The task: among 12 films with (010) faces, find one with a surface energy of 2.59 J/m², within 0.08 J/m². Each candidate is calculated in turn with PET-MAD-S 1.6+D3(BJ) in UPET. We start from earlier calculations. They give the following mean nearest-neighbour distance for the candidates.

| candidate | crystal structure | film | mean nearest-neighbour distance (Å) |
|---|---|---|---|
| CaF2(010) | Pnma | 7.3 Å | 2.2360 |
| Li5AlO4(010) | Pmmn | 12.8 Å | 1.8173 |
| Li3Zn2SbO6(010) | C2/m | 13.4 Å | 2.0079 |
| GaIn4As5(010) | Imm2 | 10.8 Å | 2.5586 |
| Lu2YN3(010) | Immm | 7.2 Å | 2.3287 |
| In3AsP2(010) | Imm2 | 6.4 Å | 2.5476 |
| In3Sb2P(010) | Imm2 | 6.7 Å | 2.6542 |
| Zn3TeSeS(010) | Cm | 4.1 Å | 2.3311 |
| AlGa2As3(010) | Cmc2_1 | 10.4 Å | 2.4089 |
| Si2GeN4(010) | P2_1/m | 4.4 Å | 1.6893 |
| Sc2InN3(010) | Immm | 6.8 Å | 2.2315 |
| AlGa3P2N2(010) | Cm | 5.3 Å | 1.9893 |

We can use a trend here. Earlier results for films with (010) faces show that the surface energy is mostly lower where the mean nearest-neighbour distance is larger. This points to the next candidate. The search begins with Si2GeN4(010). It gives 3.04 J/m². That is too high. So a crystal with a larger mean nearest-neighbour distance comes next: AlGa3P2N2(010), whose mean nearest-neighbour distance is 1.9893 Å. It gives 1.23 J/m². The linear estimate is a mean nearest-neighbour distance of about 1.7639 Å. Nearest among the rest is Li5AlO4(010), with 1.8173 Å. Its result is 1.42 J/m². The search ends here without a match. From the results so far and the rule behind the search, the wanted crystal should have a mean nearest-neighbour distance between 1.6893 Å and 1.8173 Å. None of the untried candidates falls in that range. The closest result came from Si2GeN4(010), at 3.04 J/m².